The question was which of 12 films that contain lanthanum has a surface energy of 1.1 J/m², within 0.1 J/m². I calculated the surface energy one candidate at a time with PBE in VASP. Earlier calculations already give the mean nearest-neighbour distance of every candidate, listed below.

| candidate | crystal structure | film | mean nearest-neighbour distance (Å) |
|---|---|---|---|
| NaCaLaI6(11-20) | P312 | 4.0 Å | 3.0265 |
| LaB6(110) | Pm-3m | 14.7 Å | 1.8650 |
| LaAl2Pb2(10-11) | P-3m1 | 7.3 Å | 2.9289 |
| LaLuS3(100) | P2_1/m | 6.9 Å | 2.6401 |
| LaSi(010) | Pnma | 6.0 Å | 2.7746 |
| LaTe(001) | rock salt | 13.0 Å | 3.2093 |
| LaPdRuSn2(100) | I-4m2 | 4.5 Å | 2.5890 |
| LaYO3(11-20) | P3m1 | 9.5 Å | 2.2561 |
| LaNiIrAs2(100) | P4/nmm | 8.7 Å | 2.5238 |
| LaAlO3(11-20) | R-3c | 5.4 Å | 1.9571 |
| NaLaTi2O6(100) | I-42m | 8.2 Å | 1.9975 |
| LaAlNiSb(100) | Pmn2_1 | 8.5 Å | 2.6259 |

Among films that contain lanthanum, a larger mean nearest-neighbour distance has mostly gone with a lower surface energy in earlier results. That steered which candidate I picked next.

First up was LaNiIrAs2(100), with a result of 0.9 J/m².

Too low, so I picked LaYO3(11-20), whose mean nearest-neighbour distance of 2.2561 Å is smaller. Its result was 1.0 J/m².

That puts it within the tolerance, so I stopped the search with this crystal.